This search determines the pressure that brings the lattice parameter a of GaInAg2S4 (I-4) to 5.741 Å (tolerance 0.005 Å). Each run is a PBE calculation in VASP. Runs are available only at 0, 1, 2 and 4 GPa.

The search starts at 0 GPa, where the value is 5.845 Å. The last result is too high. Given that pressure usually shortens the lattice parameters, the search continues with 1 GPa. The result there is 5.814 Å. A linear estimate from the last two runs puts the target near 3.4 GPa. The closest setting available is 4 GPa, and it yields 5.739 Å. The value falls inside the tolerance, and the search ends here.

All runs are collected in the following table, in the order of calculation.

| pressure (GPa) | a (Å) |
|---|---|
| 0 | 5.845 |
| 1 | 5.814 |
| 4 | 5.739 |